Target: a lattice parameter a of 3.8316 Å for Nb2Ru9Mo (P4/mmm), within 0.0010 Å, to be reached by adjusting the pressure. Runs use r2SCAN in VASP. We can run at 0, 2, 4 and 6 GPa, nothing in between.

First run at 2 GPa gives 3.8478 Å.
Next run: 6 GPa, chosen because the value is too high and pressure usually shortens the lattice parameters. It gives 3.8316 Å.
Target reached within the tolerance after two runs, so no further runs are needed.